Solution: choosing the biaxial strain in the (001) plane that gives BaZr2PbO6 (Amm2) its wanted mean nearest-neighbour distance

Question: which biaxial strain in the (001) plane gives BaZr2PbO6 (Amm2) a mean nearest-neighbour distance of 2.221 Å, within 0.003 Å? It is answered by runs with PET-OMat-S in UPET. Only the following settings are available: -2.4, -1.2, 0, +1.2 and +2.4 %.

Run one is made at −1.2 % and gives 2.180 Å.
So far the result is too low, and stretching a crystal usually moves its atoms apart. This points to +1.2 % as the next setting. It gives 2.209 Å.
From the last two runs, a linear estimate gives about +2.2 %. Of the settings available, +2.4 % is nearest: 2.222 Å.
This is within the tolerance, so the search ends here.